I tried to identify which of 8 point defects in crystals that contain chlorine has a gap between filled and empty levels matching 1.87 eV within 0.05 eV. For this I ran r2SCAN+D3(BJ) calculations in VASP, one candidate at a time.

Earlier calculations give the distance to the site's neighbours for every candidate. I list them below.

```
candidate  crystal structure                      defect  mean distance to neighbours (Å)
MgZnCl4                P-4m2                    12.5% Se                            2.397
AgBiSCl2                Cmcm  Zr-doped, cell of 30 atoms                            2.712
BeCl2                   Ibam   S-doped, cell of 30 atoms                            2.076
ZrNCl                   R-3m   S-doped, cell of 24 atoms                            2.849
CuBiSCl2                Cmcm                      25% Zn                            2.422
Bi2BrClO2               P4mm  Hf-doped, cell of 24 atoms                            2.077
AlClO                   Pmmn   P-doped, cell of 24 atoms                            2.381
SbI3Cl8                  P-1                    16.7% Se                            2.483
```

Since earlier results for point defects in crystals that contain chlorine show that a larger distance to the site's neighbours mostly means a smaller gap between filled and empty levels, I used the distance to the site's neighbours to decide where to look next. For Zr-doped AgBiSCl2, the first candidate, I got a gap between filled and empty levels of 0.00 eV. Since the result was below the target, I moved to a smaller distance to the site's neighbours and tried S-doped BeCl2 (2.076 Å), which gave 1.90 eV. That meets the target of 1.87 eV within the tolerance, so this is the crystal I wanted, found after two runs.